**Which of the crystals of three elements had the bulk modulus we wanted**

The search ran over 12 crystals of three elements, looking for a bulk modulus of 138.3 GPa within 5.0 GPa. Candidates were calculated one after another with PBEsol in Quantum ESPRESSO. Here is the mean nearest-neighbour distance for each candidate, as known from earlier calculations.

| candidate | mean nearest-neighbour distance (Å) |
|---|---|
| HfSiC2 (P-4m2) | 1.990 |
| SrZrO3 (Pnma) | 2.173 |
| Li2InRh (F-43m) | 2.692 |
| Nb2MoB6 (R-3m) | 1.967 |
| RbKCl2 (P4/mmm) | 3.198 |
| BaIrO3 (cubic perovskite) | 2.172 |
| Sc4SeS3 (Pm-3m) | 2.605 |
| Ga3InSb4 (P-43m) | 2.676 |
| CdP2O6 (P-31m) | 1.775 |
| Zn3CdSe4 (Cm) | 2.463 |
| Ca2HN (R-3m) | 2.443 |
| LiHO (R3m) | 1.308 |

The choice was guided by earlier results for crystals of three elements, where those with a larger mean nearest-neighbour distance mostly had a lower bulk modulus.

Our first calculation was for CdP2O6 and gave a bulk modulus of 178.9 GPa. The value was too high. Next came HfSiC2, a crystal with a larger mean nearest-neighbour distance (1.990 Å), and it gave 176.4 GPa. That was too high, so the next crystal had a larger mean nearest-neighbour distance. It was SrZrO3, with 2.173 Å, and it gave 158.1 GPa. A straight line through the last two results put the target at a mean nearest-neighbour distance of about 2.371 Å. Of the crystals left, Ca2HN came nearest, with 2.443 Å, and it gave 55.5 GPa. So this is where the search ended. From the results so far and the rule we followed, the crystal we wanted should have had a mean nearest-neighbour distance between 2.173 Å and 2.443 Å, but none of the untried candidates fell in that range. The closest we got was SrZrO3, at 158.1 GPa, and that was after four runs.